For 10 sheets that contain bromine, the question is which one reaches an electron affinity of 6.1 eV within 0.1 eV. One candidate after another is calculated with r2SCAN, using GPAW 26.7.0. Before these calculations, all structures had been relaxed using PBEsol.

For each candidate, the band gap is known from earlier calculations and is given here.

```
candidate   band gap (eV)
Cr3CoS4Br4            0.2
CrBr3                 2.3
TiCdBr6               1.8
BiBrO                 2.9
AlGaPBr               0.7
TiCdBr3Cl3            2.0
SbBrO                 2.1
CrBr2Cl               2.3
Al2PBr                0.8
YBrO                  5.4
```

Earlier results for sheets that contain bromine show that those with a larger band gap mostly have a smaller electron affinity, and this guides the choice.

As a starting point, BiBrO is calculated, giving an electron affinity of 4.6 eV. Because the last result is too low, Al2PBr is chosen next for its smaller band gap, 0.8 eV. It yields 4.2 eV. The result for Al2PBr moved away from the target, against the rule of thumb, so the band gap is not all that determines the outcome. The search continues. Because the last result is too low, Cr3CoS4Br4 is chosen next for its smaller band gap, 0.2 eV. It yields 6.1 eV. With this value inside the tolerance, the search is complete after three runs.